## Screening crystals that contain bromine by band gap

This search asks which of 12 crystals that contain bromine has a band gap of 1.210 eV, within 0.200 eV. We calculate the band gap with SCAN in VASP, one candidate at a time. A prior relaxation with PBE provides the crystal structures for these calculations. The following table gives the known mean atomic mass for all candidates.

```
candidate     structure  mean atomic mass (u)
ZnCdBrN             R3m                  67.9
NaBr          rock salt                  51.4
Au4BrN3Cl2           C2                  98.1
Sn4Sb2BrCl         P2/m                 104.2
Ta4BrN             P4mm                 136.3
KBa2AsBr2         P-6m2                  91.4
Cs2Sn2I3Br3        Pmmm                 112.4
Au4Br2N3Cl           C2                 102.5
CsBa2AsBr2        P-6m2                 107.0
SrCaBr4            R-3m                  74.6
Cs2Au2Br3Cl3       Fmm2                 100.6
SrCaBr3Cl           R3m                  67.1
```

For crystals that contain bromine, earlier results link a higher mean atomic mass to a smaller band gap in most cases, and the choice of the next candidate follows this trend.

We start with SrCaBr3Cl, whose band gap comes out as 4.905 eV. The result exceeds the target. We pick Cs2Sn2I3Br3, with a higher mean atomic mass of 112.4 u, and obtain 0.493 eV. A linear estimate from the last two results places the target near a mean atomic mass of 105.0 u. The closest remaining candidate is Sn4Sb2BrCl, at 104.2 u, which yields 0.000 eV. With Sn4Sb2BrCl, the value moves away from the target, which shows that the mean atomic mass is not the only factor at work. To raise the value, the next candidate is KBa2AsBr2, with a lower mean atomic mass of 91.4 u. It gives 1.374 eV. That matches the target of 1.210 eV within the tolerance, and the search ends after four runs.